Using PET-OMat-S in UPET 0.3.1, I searched for the share of S replaced by Se at which NaLiS2 (P3m1) has a mean nearest-neighbour distance of 2.567 Å, within 0.010 Å. The available runs are at 0, 25, 50, 75 and 100 %, and computing at any other setting was not possible.

First try: 75 %, which gives 2.637 Å. To see which way to go from a value that is too high, a second run at 50 % is needed. It gives 2.568 Å. Close enough: the result is within tolerance, and two runs were needed in total.